### Looking for a target mean nearest-neighbour distance among crystals that contain cadmium

Using PBE+D3(BJ) in ABINIT 10.8.3, we calculate the mean nearest-neighbour distance of 9 crystals that contain cadmium one by one until one comes within 0.02 Å of 3.00 Å. Known mean atomic mass of the candidates:

```
candidate	structure	mean atomic mass (u)
CdS	WC type	72.2
CdS	zinc blende	72.2
CdI2	CdI2 type	122.1
CdSe	P3_221	95.7
CdSnS2	R3m	73.8
CdS	rock salt	72.2
CdPbSeS	P-6m2	107.7
CdSnO2	P4mm	65.8
CdSiCS	P3m1	46.1
```

Among crystals that contain cadmium, a higher mean atomic mass has mostly gone together with a larger mean nearest-neighbour distance in earlier results, which helps guide the choice here.

1. The first candidate is CdSnS2, and its mean nearest-neighbour distance comes out as 2.55 Å.
2. The result is below the target, so we move to a higher mean atomic mass and try CdPbSeS, at 107.7 u. It gives 2.67 Å.
3. Since that falls short, we go for a higher mean atomic mass. CdI2, with a mean atomic mass of 122.1 u, gives 3.00 Å.

This crystal meets the target of 3.00 Å within the tolerance, and the search ends.